The density of CaMnN2 (P6_3/mmc) as a function of biaxial strain in the (11-20) plane, and where it meets the target

We want to find the biaxial strain in the (11-20) plane at which CaMnN2 (P6_3/mmc) has a density of 4.577 g/cm³, within 0.005 g/cm³. The runs are done with PBE, using VASP. The calculations are limited to a fixed set of settings, namely 0, +0.5, +1 and +1.5 %, and no values in between are available.

Starting at +0.5 %, we find 4.642 g/cm³.

The value so far is too high. Since stretching a crystal usually lowers its density, the next setting should lie on the side this indicates, and so we take +1 %, which gives 4.608 g/cm³.

Treating the last two runs as lying on a straight line, the target falls at about +1.46 %. At +1.5 %, the nearest available setting, we find 4.574 g/cm³.

That lies within the tolerance of the target, so the search ends here.